## Finding the pressure at which ZrTi2Pb3O9 (Cmmm) reaches a target lattice parameter b

Using VASP with PBEsol, we search for the pressure that gives ZrTi2Pb3O9 (Cmmm) a lattice parameter b of 16.9443 Å, accepting any result within 0.0070 Å of this value. Runs are available at 0, 1.5, 3 and 4.5 GPa and at no other setting.

Starting at 1.5 GPa, we obtain 16.8918 Å. As the current result is too low and pressure usually shortens the lattice parameters, the search continues on the side this indicates, with 0 GPa. That run gives 16.9427 Å. This lies within the tolerance around the target of 16.9443 Å, so the search ends here after two runs.